The task is to find the pressure at which Li2TaNbO6 (R3) has a mean nearest-neighbour distance of 1.9272 Å, to within 0.0020 Å. The calculations use PBEsol in VASP. The runs were limited to 0, 3, 6, 9 and 12 GPa, and any answer has to be chosen from among these settings.

At 3 GPa, the starting point, the result is 1.9361 Å. Because pressure usually brings the atoms closer together, a result that is too high tells us which side to search on. The next run uses 6 GPa and gives 1.9259 Å. The run at 6 GPa gives 1.9259 Å, which meets the target. In total the search needed two runs.